**Choosing among crystals with the half-Heusler structure by their longitudinal speeds of sound**

We search 14 crystals with the half-Heusler structure for a longitudinal speed of sound of 3.574 km/s, allowing 0.100 km/s. The candidates are calculated one after another with PET-OMat-S, using UPET 0.3.1.

The mean nearest-neighbour distance of the candidates, from earlier calculations, is as follows.

| candidate | mean nearest-neighbour distance (Å) |
|---|---|
| PdPtSi | 2.4815 |
| MgZnSn | 2.7980 |
| HfGaAu | 2.7126 |
| NbNiSi | 2.4569 |
| NiMoSi | 2.4188 |
| LiGaGe | 2.6020 |
| ZrPtGe | 2.6865 |
| DyPtBi | 2.9182 |
| YNiBi | 2.8091 |
| TbNiSb | 2.7573 |
| RuMoSi | 2.5138 |
| TmNiAs | 2.6127 |
| CaCuBi | 2.9027 |
| CoMoSi | 2.4015 |

In crystals with the half-Heusler structure, as earlier results show, the longitudinal speed of sound is mostly lower where the mean nearest-neighbour distance is larger. This points to which candidate to take. For the first candidate, TbNiSb, the calculation gives 4.482 km/s. The value exceeds the target, which points to a crystal with a larger mean nearest-neighbour distance. DyPtBi has 2.9182 Å, and its calculation gives 3.437 km/s. A straight line through the last two results puts the target at a mean nearest-neighbour distance of about 2.8971 Å. Among the remaining candidates, CaCuBi comes nearest, with 2.9027 Å, and gives 3.557 km/s. This is the crystal we were looking for, so the search ends here.